Wanted is the biaxial strain in the (0001) plane at which the in-plane stress of La3Ag3Si2Ge (P-6) comes to -1.134 GPa, give or take 0.100 GPa. The answer comes from calculations with r2SCAN in VASP 6.6.1. Results can be obtained at -1, -0.5, +0.5 and +1 % only.

The search begins at +1 %, which gives 1.111 GPa.

So far the value is too high. It is known that more stretching needs more tensile stress. This points to -0.5 % as the next setting. The result is -0.594 GPa.

The linear estimate from the last two runs is about -0.98 %. The next run uses the nearest available setting, -1 %, and gives -1.172 GPa.

This matches the target of -1.134 GPa within the tolerance. The search stops here.